Target for this series: a pressure of 1.4 GPa for Al (diamond), within 0.4 GPa, by adjusting the volume per atom. Calculations are done with RPBE in the unnamed code. No settings other than 25.046, 27.203, 28.337, 29.471 and 30.604 Å³ could be computed in this series.

Starting at 25.046 Å³, the calculation yielded 5.7 GPa.

It is known that a smaller volume means a higher pressure. As the present value is too high, the search moved to 27.203 Å³, which gave 1.6 GPa. The target is thus met within the tolerance, and the search concludes.